In this example we had 12 crystals that contain calcium and wanted to find one with a formation energy of -1.3347 eV/atom, within 0.0700 eV/atom. We calculated the formation energy with r2SCAN in VASP, one candidate at a time. We began by looking up the mean nearest-neighbour distance of each candidate, which earlier calculations had already provided. These values are collected here.

| candidate | structure | mean nearest-neighbour distance (Å) |
|---|---|---|
| CaCd2P2 | P-3m1 | 2.6964 |
| Ca4As2Se | P-6m2 | 2.8041 |
| CaMgMn3O8 | Cm | 1.9167 |
| CaHfAl2O6 | I-42m | 1.9462 |
| Ca2NF | P-3m1 | 2.4447 |
| Cs4CaPb3Br12 | Im-3m | 3.1656 |
| CaSe4S | Cmcm | 2.3534 |
| CaSnO3 | Amm2 | 2.0852 |
| CaMgInAgSe4 | I-4 | 2.6195 |
| CaSO4 | I4_1/a | 1.6417 |
| SrCa2PN | P4/mmm | 2.5950 |
| CaHfN2 | I4_1/amd | 2.2138 |

Our choice was guided by earlier results for crystals that contain calcium. In those, a larger mean nearest-neighbour distance had mostly come with a higher formation energy.

The search started with CaMgMn3O8. The calculation gave -2.4474 eV/atom. The result was below the target. We therefore picked Ca2NF, with a larger mean nearest-neighbour distance of 2.4447 Å, and got -2.1655 eV/atom. Since the value was too low, the next candidate needed a larger mean nearest-neighbour distance. We took Ca4As2Se (2.8041 Å), which gave -1.2989 eV/atom. This crystal met the target of -1.3347 eV/atom within the tolerance, so we stopped.